### Searching crystals that contain mercury for a wanted minimum direct gap

Of 13 crystals that contain mercury, I want the one whose minimum direct gap is 1.2 eV, within 0.1 eV. Calculations with r2SCAN+D3(BJ) in GPAW are done for one candidate at a time. These calculations start from structures relaxed earlier with PBE+D3(BJ).

The mean atomic mass of each candidate is already known and is listed below.

| candidate | structure | mean atomic mass (u) |
|---|---|---|
| ZnHg2Te3 | C2 | 142 |
| HgICl | P-4m2 | 121 |
| Hg3TeS2 | C2 | 132 |
| HgSnSe2 | Cm | 119 |
| CdHgI4 | P-4m2 | 137 |
| MgHgBr4 | P-4m2 | 91 |
| MgHgCl4 | P-4m2 | 61 |
| CdHgI2Br2 | P-4m2 | 121 |
| CdHgBr4 | P-4m2 | 105 |
| HgIBr | P-4m2 | 136 |
| HgPbS2 | R3m | 118 |
| HgPbTe2 | R3m | 166 |
| CdHgCl4 | P-4m2 | 76 |

Among crystals that contain mercury, the mean atomic mass and the minimum direct gap have mostly moved in opposite directions in earlier results: where the mean atomic mass is higher, the minimum direct gap is usually smaller. The search uses this as a guide.

1. I start with Hg3TeS2, which gives 0.9 eV.
2. Too low, so I pick HgICl, whose mean atomic mass is lower at 121 u. Its result is 1.2 eV.

So this is the crystal that fits the target of 1.2 eV. The search ends after two runs.